**Finding the pressure that gives Li4Cd2GeSnS8 (Pm) a chosen minimum direct gap**

Here we search for one setting. What pressure brings the minimum direct gap of Li4Cd2GeSnS8 (Pm) to 3.913 eV? We accept any result within 0.005 eV. The runs use GPAW with PBE0@PBE. Before these calculations, each structure was relaxed with r2SCAN. Our choice is limited to 0, 0.5, 1 and 2 GPa. Any other setting is outside what we can compute.

First try: 2 GPa. This gives 3.994 eV.

We started at the extreme setting. The value was too high. So we can only move in one direction, and 0.5 GPa comes next. It gives 3.915 eV. That is within the tolerance, so the search ends.